**Biaxial strain in the (001) plane as a control on the mean nearest-neighbour distance of Sn (I4_1/amd)**

At which biaxial strain in the (001) plane does the mean nearest-neighbour distance of Sn (I4_1/amd) reach 3.0455 Å, within 0.0040 Å? I answer this question with calculations using PBE in VASP 6.6.1. The available data are limited to the settings -1, 0, +1 and +2 %.

At +1 %, the starting point, the result is 3.1009 Å. The search has so far produced a value that is too high. As stretching a crystal usually moves its atoms apart, the setting to try next is -1 %. Its result is 3.0463 Å. That is close enough to 3.0455 Å, and the search is complete.